# A crystal with the wanted formation energy among crystals that contain indium

I search 14 crystals that contain indium for a formation energy of -0.4098 eV/atom, within 0.0600 eV/atom. Each candidate gets its own PBEsol calculation in VASP 6.6.1.

The table below lists the mean atomic mass of each candidate, which is already known.

| candidate | structure | mean atomic mass (u) |
|---|---|---|
| SrMg2In | P4/mmm | 62.8 |
| GaInTe3 | C2/m | 113.5 |
| MnCr3GaIn | P4mm | 65.9 |
| Y2Sc4GaInN8 | Fmm2 | 40.9 |
| Al4InSb5 | R3m | 83.2 |
| GaInSbN | Pmm2 | 80.1 |
| Al3In3SbAs2P3 | Cm | 65.8 |
| Sc2Al3InN6 | Cm | 30.8 |
| Al2InP3 | Cm | 43.6 |
| Sc3In2BN6 | P3m1 | 38.3 |
| InAu2N | P4/mmm | 130.7 |
| Li3InO2 | Cmme | 27.9 |
| Ga2In3P5 | R3m | 63.9 |
| InB2AsP2 | P3m1 | 45.6 |

The choice follows a trend from earlier results for crystals that contain indium: a higher mean atomic mass mostly comes with a higher formation energy.

My first calculation is for Al3In3SbAs2P3 and gives -0.2751 eV/atom. The value is too high. Next is SrMg2In, with a lower mean atomic mass of 62.8 u, and it gives -0.1062 eV/atom. SrMg2In goes the wrong way, contrary to the rule of thumb. The mean atomic mass alone does not decide the result. Since the result lies above the target, I pick InB2AsP2, whose mean atomic mass is lower at 45.6 u. It gives 0.1192 eV/atom. Against the rule of thumb, InB2AsP2 takes me further from the target. Clearly more than the mean atomic mass matters. Since the result lies above the target, I pick Li3InO2, whose mean atomic mass is lower at 27.9 u. It gives -1.2949 eV/atom. A straight line through the last two results puts the target at a mean atomic mass of about 39.0 u. Of the crystals left, Sc3In2BN6 comes nearest (38.3 u), and it gives -0.7097 eV/atom. A linear estimate places the target at a mean atomic mass near 43.6 u. Among the remaining crystals, Al2InP3 with 43.6 u is closest. It gives -0.4390 eV/atom. Al2InP3 comes out at -0.4390 eV/atom, close enough to -0.4098 eV/atom, after six runs.